For AlGaCu2O4 (P-3m1), find the biaxial strain in the (10-10) plane that gives a volume per atom of 10.472 Å³, to within 0.020 Å³. You compute each setting with SevenNet-l3i5 in SevenNet. For this task, you pick your runs from -2.4, -1.6, -0.8 and 0 % and from nothing else.

The search begins at -0.8 %, which gives 10.667 Å³. The current value is too high. From physics we know that stretching a crystal usually gives it more volume, so -2.4 % is the sensible next choice. It yields 10.465 Å³.

This lies within the tolerance, so the search stops. The interpolated setting for exactly 10.472 Å³ is about -2.345 %.